KNaAl2Ge2 (P4mm): finding the pressure that gives the wanted minimum optical phonon frequency

We look for the pressure at which the minimum optical phonon frequency of KNaAl2Ge2 (P4mm) reaches 86 cm⁻¹, within 1 cm⁻¹, and answer this with r2SCAN calculations in GPAW. At present the workflow accepts just the settings 0, 2, 4, 6 and 8 GPa.

Our first run uses 0 GPa and returns 67 cm⁻¹. At the outermost setting the first run gives a value that is too low. The remaining candidates all lie on one side, and the next run, with 2 GPa, gives 77 cm⁻¹. A linear estimate from the last two runs puts the target near 3.8 GPa. We run the nearest available setting, 4 GPa, and get 82 cm⁻¹. Drawing a straight line through the last two results, we expect the target at about 5.6 GPa. The closest setting we can use is 6 GPa, which gives 86 cm⁻¹. The value is close enough to 86 cm⁻¹, so no further runs follow.

We list the runs from this report in the table below, keeping the order in which they were made.

| pressure (GPa) | min. optical phonon at Γ (cm⁻¹) |
|---|---|
| 0 | 67 |
| 2 | 77 |
| 4 | 82 |
| 6 | 86 |